## Target density for BaCaTi2O6 (P4/mmm): a search over biaxial strain in the (001) plane

Using PET-MAD-S 1.6+D3(BJ) in UPET, I look for the biaxial strain in the (001) plane at which BaCaTi2O6 (P4/mmm) reaches a density of 5.06 g/cm³, within 0.01 g/cm³. Runs are available at 0, +0.5, +1 and +1.5 % and at no other settings.

The first run, at +1.5 %, gives 5.02 g/cm³.
The value so far is too low. Since stretching a crystal usually lowers its density, I moved to +1 %, which gives 5.06 g/cm³.
The value is close enough to 5.06 g/cm³, so I end the search after two runs.